The aim of this experiment is to find the pressure at which Na3LiZn2S4 (Imm2) has a density of 3.56 g/cm³, with a tolerance of 0.05 g/cm³. The runs use LDA in SIESTA. We can perform runs at 0, 5, 10 and 20 GPa, but at no other settings.

Run 1 is made at 0 GPa. It gives 3.00 g/cm³. Because pressure raises the density, a result that is too low tells us which side to search next. The protocol takes 10 GPa and obtains 3.56 g/cm³. The deviation from the target is now within the tolerance. The search therefore ends after two runs.